The aim is to find, among 8 films with (10-10) faces that contain tin, one with a density of states near the Fermi level of 0.44 states/eV per atom (tolerance 0.01 states/eV per atom). Each candidate is calculated in turn with PBEsol in SIESTA 5.4.2. The mean nearest-neighbour distance of each candidate is known from earlier calculations:

```json
[
  {"candidate": "LiAuSn(10-10)", "crystal structure": "–", "film": "8 Å, Sn at the surface", "mean nearest-neighbour distance (Å)": 2.8180},
  {"candidate": "Li2MgAu2Sn(10-10)", "crystal structure": "–", "film": "8 Å, Mg at the surface", "mean nearest-neighbour distance (Å)": 2.7704},
  {"candidate": "CoPdSn2(10-10)", "crystal structure": "P-3m1", "film": "10.2 Å", "mean nearest-neighbour distance (Å)": 2.5641},
  {"candidate": "CuAuSn2(10-10)", "crystal structure": "P-3m1", "film": "14.7 Å", "mean nearest-neighbour distance (Å)": 2.6471},
  {"candidate": "Li2Au2SnSb(10-10)", "crystal structure": "–", "film": "8 Å, Sb at the surface", "mean nearest-neighbour distance (Å)": 2.7635},
  {"candidate": "Li2ZnAu2Sn(10-10)", "crystal structure": "–", "film": "8 Å, Zn at the surface", "mean nearest-neighbour distance (Å)": 2.7353},
  {"candidate": "AuSn(10-10)", "crystal structure": "NiAs type", "film": "15.0 Å", "mean nearest-neighbour distance (Å)": 2.8040},
  {"candidate": "CoCuSn2(10-10)", "crystal structure": "P-3m1", "film": "6.9 Å", "mean nearest-neighbour distance (Å)": 2.5034}
]
```

Previous results for films with (10-10) faces that contain tin say that a larger mean nearest-neighbour distance mostly means a lower density of states near the Fermi level, at least within this group. The search relies on that.

The calculated density of states near the Fermi level of CoPdSn2(10-10), the first candidate, is 0.73 states/eV per atom. Too high. Moving to a larger mean nearest-neighbour distance, I ran Li2Au2SnSb(10-10) (mean nearest-neighbour distance 2.7635 Å) and got 0.26 states/eV per atom. Since the value is too low, a smaller mean nearest-neighbour distance is needed. CuAuSn2(10-10), with 2.6471 Å, gives 0.45 states/eV per atom. This crystal meets the target within the tolerance. Total: three runs.